Our task is to find the biaxial strain in the (0001) plane at which Al3InO6 (R32) has an in-plane stress of −10.4 GPa, within 1.0 GPa. We shall do this by running PBEsol calculations in Quantum ESPRESSO. Each calculation has to use one of the settings listed here: -2, -1, +1 and +2 %.

Starting at +2 %, we obtain 9.3 GPa. So far the value is too high. Since more stretching needs more tensile stress, the next setting to try is +1 %, which gives 4.8 GPa. The last two runs define a straight line, which crosses the target near −2.4 %. The closest setting on offer is −2 %. It gives −10.6 GPa. That is close enough to the target of −10.4 GPa, and we can stop.

Here, in order, is the full list of runs that we have just worked through.

| strain (%) | in-plane stress (GPa) |
|---|---|
| 2 | 9.3 |
| 1 | 4.8 |
| −2 | −10.6 |